A crystal with a minimum direct gap of 5.6 eV, within 0.2 eV, was searched for among 13 crystals that contain zinc. To this end, the minimum direct gap was computed with VASP 6.6.1, using HSE06, for one candidate at a time. The atomic positions and cell parameters had been optimized with PBEsol before these calculations were performed. The table below summarizes the mean atomic mass of the candidates, which was known prior to the search.

| candidate | mean atomic mass (u) |
|---|---|
| ZnSiO3 (Cm) | 28.3 |
| ZnSiO3 (Ibam) | 28.3 |
| CaHf2ZnO6 (P4/mmm) | 55.8 |
| MgZn2BeS4 (R3m) | 36.5 |
| KZnAs (P6_3/mmc) | 59.8 |
| ZnO (zinc blende) | 40.7 |
| Mg2ZnCdTe4 (Cm) | 92.1 |
| MgZnO2 (P4/mmm) | 30.4 |
| Mg3ZnO4 (C2/m) | 25.3 |
| Mg2ZnO3 (P-3m1) | 27.0 |
| ZnBeTeSe (R3m) | 70.2 |
| CaZnSbF (P4/nmm) | 61.6 |
| Zn2SeS (P6_3mc) | 60.4 |

Candidates were selected with the help of earlier results for crystals that contain zinc, which show that a higher mean atomic mass mostly coincides with a smaller minimum direct gap. A value of 1.1 eV was obtained for the first candidate, CaZnSbF. A crystal with a lower mean atomic mass was required, since the result was too low. For Mg3ZnO4, with 25.3 u, the calculation yielded 5.6 eV. This crystal matches the target of 5.6 eV within the tolerance and was accordingly taken as the result of the search.